# Locating a crystal with a given Young's modulus among crystals with the cubic Laves structure

We have 11 crystals with the cubic Laves structure and want one with a Young's modulus of 129.82 GPa, give or take 7.00 GPa. The Young's modulus is obtained from PET-OMat-S calculations in UPET, for one candidate after another. We already have the mean nearest-neighbour distance for each candidate from previous calculations:

| candidate | mean nearest-neighbour distance (Å) |
|---|---|
| HfIr2 | 2.7660 |
| YAl2 | 2.9451 |
| ScAl2 | 2.8371 |
| LuAl2 | 2.8993 |
| LaAl2 | 3.0484 |
| NaPt2 | 2.8342 |
| ScCo2 | 2.5751 |
| ZrMo2 | 2.8466 |
| Li2Pb | 2.9900 |
| SrLi2 | 3.4339 |
| HfAl2 | 2.7911 |

The choice is guided by what earlier results show for crystals with the cubic Laves structure, namely that a larger mean nearest-neighbour distance mostly comes with a lower Young's modulus. Our first choice is LaAl2. Its Young's modulus is 113.54 GPa. Since this falls short, we choose a candidate with a smaller mean nearest-neighbour distance, namely Li2Pb (2.9900 Å). Its result is 25.25 GPa. The result for Li2Pb moved away from the target, against the rule of thumb, so the mean nearest-neighbour distance is evidently not all that counts. We continue the search. To bring the value up, we pick ScCo2, whose mean nearest-neighbour distance of 2.5751 Å is smaller. This yields 128.80 GPa. That matches 129.82 GPa within the tolerance, so this crystal is the one sought, found after three runs.